The pressure at which the mean nearest-neighbour distance of HfTa3O8 (R-3) reaches 2.0500 Å, within 0.0006 Å, is sought. It is determined by calculations with SevenNet-0 in SevenNet. Only the settings 0, 1.5, 3 and 4.5 GPa can be used for runs.

Starting at 0 GPa, the calculation yields 2.0632 Å. So far the value is too high. It is known that pressure usually brings the atoms closer together, and the search is therefore moved to 3 GPa, where 2.0549 Å results. A linear estimate from the last two results places the target near 4.8 GPa. The closest setting available is 4.5 GPa, which yields 2.0503 Å. The result agrees with the target, 2.0500 Å, to within the tolerance. The search is therefore stopped.